# Selecting from crystals of space group Imm2 that contain oxygen by formation energy

Which of 11 crystals of space group Imm2 that contain oxygen has a formation energy of -1.66 eV/atom, within 0.09 eV/atom? The formation energy is calculated for one candidate at a time with PBEsol in VASP 6.6.1. As a starting point, the table below gives the volume per atom of each candidate, taken from earlier calculations.

| candidate | volume per atom (Å³) |
|---|---|
| Zn2SiH2O5 | 11.5 |
| CaSc2TiO6 | 12.0 |
| Cd2SiH2O5 | 13.9 |
| ZrHfPb2O6 | 14.3 |
| LaLuAl2O6 | 10.4 |
| CsRb5O6 | 22.3 |
| CrW2TeO12 | 13.3 |
| Na3PN2O6 | 14.1 |
| NaLaHf2O6 | 13.0 |
| ScTaPb2O6 | 13.6 |
| Hg2SiH2O5 | 14.5 |

The choice of the next candidate follows a tendency seen in earlier results for crystals of space group Imm2 that contain oxygen, where a larger volume per atom mostly goes with a higher formation energy.

A first calculation for Zn2SiH2O5 yields -1.79 eV/atom. The value falls short of the target, so we turn to a larger volume per atom and calculate CaSc2TiO6 (12.0 Å³), which yields -3.32 eV/atom. The result for CaSc2TiO6 moved away from the target, against the rule of thumb, so the volume per atom is not all that counts. The search continues. With the result below the target, we continue with Hg2SiH2O5, whose volume per atom is larger at 14.5 Å³. It gives -1.24 eV/atom. The value exceeds the target, so we turn to a smaller volume per atom and calculate CrW2TeO12 (13.3 Å³), which yields -1.63 eV/atom. No further crystals need to be examined, since this one meets the target within the tolerance.